Which of 10 crystals of space group I-42m has an effective hole mass of 0.49 mₑ, within 0.03 mₑ? To answer this, the effective hole mass of one candidate after another is calculated with r2SCAN in the unnamed code.

The minimum direct gap of each candidate is already known from earlier calculations and is listed in the table below.

```
candidate   minimum direct gap (eV)
AlAgHg2Te4                     0.51
MgCu2GeTe4                     0.39
CdAg2SiSe4                     0.86
InCd2AgSe4                     0.67
MgCu2SiS4                      2.12
CaZr2PbO6                      3.83
ZrHf2SnSe8                     1.07
CdAg2SiTe4                     0.64
CdAg2SiS4                      1.56
Al4SbAsP2                      1.43
```

Among crystals of space group I-42m, a larger minimum direct gap has mostly gone together with a larger effective hole mass in earlier results, and the search uses this as a guide. For AlAgHg2Te4, the first candidate, the result is 0.24 mₑ. The value is below the target. The next candidate therefore has a larger minimum direct gap: ZrHf2SnSe8, at 1.07 eV, gives 0.49 mₑ. Its result matches the target of 0.49 mₑ within the tolerance, so the search stops after two runs with this crystal.